**Finding a crystal with a wanted energy above the bulk among sheets that contain zinc**

Which of 9 sheets that contain zinc has an energy above the bulk of 0.14 J/m², within 0.02 J/m²? We calculate the energy above the bulk for one candidate at a time with LDA in CP2K 2026.2. The table below shows the layer spacing of each candidate, as found in earlier calculations.

| candidate | form | layer spacing (Å) |
|---|---|---|
| Mg2ZnCl6 | 2 layers | 5.5720 |
| ZnSiGe2Te2 | 2 layers | 10.8723 |
| ZnCdBr2Cl2 | 2 layers | 5.9084 |
| ZnSn3O4 | 3 layers | 4.6701 |
| ZnPbO2 | 2 layers | 12.9931 |
| Zn2PBr | 4 layers | 6.6589 |
| ZnPbTe2 | 3 layers | 8.3340 |
| ZnIn2S4 | 2 layers | 12.1677 |
| ZnSnTeSe | 2 layers | 14.8317 |

Earlier results for sheets that contain zinc link the two properties: a larger layer spacing usually means a higher energy above the bulk. We use this to choose.

ZnSiGe2Te2 is tried first. Its energy above the bulk is 0.50 J/m². That is too high. So we take a crystal with a smaller layer spacing: Zn2PBr, at 6.6589 Å. It gives 0.20 J/m². With a straight line through the last two results, we expect the target near a layer spacing of 5.8162 Å. We take ZnCdBr2Cl2 (5.9084 Å) and get 0.13 J/m². This crystal fits. No further candidate is needed.